## Which of the crystals of two elements has the wanted density?

I have 12 crystals of two elements to choose from and want one with a density of 10.5 g/cm³, within 0.4 g/cm³. The density is calculated with PBE in the unnamed plane-wave code, candidate by candidate. The table below gives the mean atomic mass of each candidate, which is known in advance.

| candidate | structure | mean atomic mass (u) |
|---|---|---|
| NbSi | CsCl type | 60.5 |
| Os3Br | Cu3Au type | 162.6 |
| AlRu5 | P4/mmm | 88.7 |
| AgBi2 | fluorite | 175.3 |
| GeO2 | rutile | 34.9 |
| AgCl | CsCl type | 71.7 |
| CsAg | zinc blende | 120.4 |
| Na2W5 | P4/mmm | 137.9 |
| KCl | P4/mmm | 37.3 |
| ScF | zinc blende | 32.0 |
| LiRu | CsCl type | 54.0 |
| Na3Fe | P6_3/mmc | 31.2 |

Within crystals of two elements, the earlier data show that a higher mean atomic mass usually means a higher density. This guides which crystal I look at next.

I begin the search with GeO2 and obtain a density of 5.9 g/cm³. Too low, so the next candidate should have a higher mean atomic mass. I pick AlRu5, with 88.7 u, which gives 10.6 g/cm³. This candidate is the one I wanted, found after two runs.